We searched for the pressure that gave ReMoS6 (P4/m) a lattice parameter c of 4.475 Å, within 0.004 Å. The calculations used PBEsol in the unnamed plane-wave code. We could run the calculations at 0, 2, 4, 6 and 8 GPa and at no other settings.

At 6 GPa, the first run gave 4.496 Å.

So far the result was too high. It is known that pressure usually shortens the lattice parameters. That pointed to 8 GPa as the next setting. The run gave 4.476 Å. That met the tolerance. The search was over after two runs.